## Control of volume per atom in LaAu (Cmcm) by pressure

The aim is to find the pressure that brings the volume per atom of LaAu (Cmcm) to 26.12 Å³ with a tolerance of 0.03 Å³. Calculations are carried out at the WC level in SIESTA 5.4.2. The search is restricted to the discrete settings 0, 0.5, 1 and 2 GPa.

An initial run at 0 GPa yields 26.28 Å³. The present value is too high. Because pressure lowers the volume per atom, the appropriate next setting is 1 GPa, and this yields 25.97 Å³. A linear estimate based on the last two runs places the target near 0.52 GPa. The closest setting available is 0.5 GPa, which yields 26.12 Å³. As this matches 26.12 Å³ within the tolerance, the procedure is complete after three runs.